This section looks among 9 crystals of space group P3m1 that contain sulfur for one whose band gap lies within 0.100 eV of 0.881 eV. Each candidate was calculated in turn with rSCAN in VASP. Before these calculations, I relaxed the crystal structures with r2SCAN.

The search draws on the known mean atomic mass of each candidate, given in this table.

```
candidate,mean atomic mass (u)
Mg3Se2S,43.82
MgCd2Hg3S6,86.94
Ba3AsPS8,59.57
Mg2ZnCdS4,44.33
Zn3Te2S,80.57
Mg5Hg3SeS7,64.17
Hg6Te3Se2S,148.03
Zn2BeS3,39.33
Hg3Te2S,148.17
```

In earlier results for crystals of space group P3m1 that contain sulfur, those with a higher mean atomic mass mostly had a smaller band gap. I relied on this when choosing the next candidate. I began with MgCd2Hg3S6, which gave 0.586 eV. To bring the value up, I chose Zn3Te2S, whose mean atomic mass is lower at 80.57 u. Its result was 0.818 eV. Its value matches the target of 0.881 eV within the tolerance, so this is the crystal I was looking for.